# Screening of crystals that contain phosphorus by minimum direct gap

Calculations with PBE+SOC in GPAW were performed for one candidate at a time, in order to identify among 11 crystals that contain phosphorus one whose minimum direct gap is 1.111 eV, within 0.060 eV. The crystal structures had previously been relaxed with PBEsol.

Each candidate's mean atomic mass, known beforehand, is shown below.

| candidate | structure | mean atomic mass (u) |
|---|---|---|
| AlIn2P3 | I-4m2 | 58.26 |
| GaIn2P3 | I-4m2 | 65.38 |
| AlGa2P3 | Cm | 43.23 |
| AlInAsP | Pmm2 | 61.92 |
| Ga4InSb2P3 | Cm | 73.02 |
| GaIn2P3 | Imm2 | 65.38 |
| Ga3As2P | P6_3mc | 65.00 |
| AlInP2 | R3m | 50.94 |
| B3Sb2P | P3m1 | 51.15 |
| GaInAsP | P-4m2 | 72.61 |
| GaP | zinc blende | 50.35 |

Earlier results for crystals that contain phosphorus show that those with a higher mean atomic mass mostly have a smaller minimum direct gap. This relation was used to guide the choice of candidates.

The search was begun with AlInP2, for which 1.590 eV was obtained. The target having been exceeded, AlIn2P3 was chosen for its higher mean atomic mass of 58.26 u. Its calculation gave 1.323 eV. A straight line through the last two results indicates a mean atomic mass near 64.07 u. Among those left, Ga3As2P (65.00 u) is nearest and gave 0.739 eV. By a linear estimate from the two latest results, the target corresponds to a mean atomic mass of about 60.71 u. The closest remaining candidate, AlInAsP at 61.92 u, yielded 1.070 eV. This crystal was therefore identified as the one sought, after four runs.